**Which volume per atom gives Os (diamond) the pressure we want?**

The task is to find the volume per atom at which Os (diamond) has a pressure of -14 GPa, within 2 GPa. I use PBEsol in the unnamed plane-wave code for the calculations. You can choose among 19.991, 20.824, 22.49 and 23.323 Å³, since these are the settings at which runs can be done.

Starting at 20.824 Å³, I obtain 0 GPa.

The value so far is too high. Since a smaller volume means a higher pressure, I know which side to search on, and I try 22.49 Å³ next. It gives -14 GPa.

Close enough: the search finishes here, after two runs in total.